Search among crystals of space group P3m1 for a crystal with a prescribed estimated Vickers hardness

We sought which of 10 crystals of space group P3m1 has an estimated Vickers hardness of 4.11 GPa, within 0.10 GPa, calculating the estimated Vickers hardness one candidate at a time with PET-MAD-S 1.6 in UPET. From earlier calculations, the bulk modulus is available for all candidates. These values are listed below.

```
candidate   bulk modulus (GPa)
Si5Ge6C                   85.7
Ga5In3P8                  73.1
Al2InAsP2                 69.6
Ga5InP6                   75.4
Al3AsP2                   75.4
Al2In4As5P                62.4
Al2AsP                    74.4
AlGa2Sb3                  49.6
In2AsP                    60.5
Ga2AsP                    70.6
```

For crystals of space group P3m1, earlier results indicate that the estimated Vickers hardness is mostly higher where the bulk modulus is higher. We use this to guide the choice.

For the first candidate, Ga5In3P8, the calculation gives 6.19 GPa.

Being too high, this led us to a candidate with a lower bulk modulus, namely In2AsP (60.5 GPa), for which the calculation gives 4.18 GPa.

After two runs, In2AsP yields 4.18 GPa, which satisfies the target.